This part of the data set asks which of 9 crystals of space group C2/m has a band gap of 1.1 eV, within 0.1 eV. The band gap is calculated for one candidate at a time with r2SCAN in the unnamed plane-wave code.

For each candidate, the formation energy is already known from previous calculations. These values are listed below.

| candidate | formation energy (eV/atom) |
|---|---|
| ScAl3Ga2N6 | -1.1024 |
| NbRu4Mo | 0.1230 |
| Li3Ag5O4 | -0.7821 |
| Ti6C5 | -1.0444 |
| ZnCd3O4 | -1.2855 |
| Ti3NbMn4 | -0.0607 |
| AlWO4 | -2.7072 |
| BaW2Se6 | -0.7491 |
| VAu4 | -0.0917 |

Among crystals of space group C2/m, earlier results suggest that the band gap mostly falls as the formation energy rises. The search uses this to choose the next candidate.

The first candidate is Ti3NbMn4, and its band gap comes out as 0.0 eV. That is below the target. The next candidate therefore has a lower formation energy: Li3Ag5O4, at -0.7821 eV/atom, which gives 1.1 eV. This crystal fits the search, and no further candidates are needed.